This section determines the biaxial strain in the (001) plane at which Zn2Be2Te3S (Cm) has a volume per atom of 23.91 Å³, within 0.04 Å³, using MACE-MPA-0 in MACE. Runs are restricted to 0, +1, +2 and +3 %, and no intermediate settings can be computed.

The search begins at 0 %, which gives 23.66 Å³. It is known that stretching a crystal usually gives it more volume. As the current value is too low, the next setting is +1 %, and it gives 23.93 Å³. With 23.93 Å³ at +1 %, the target of 23.91 Å³ is met after two runs.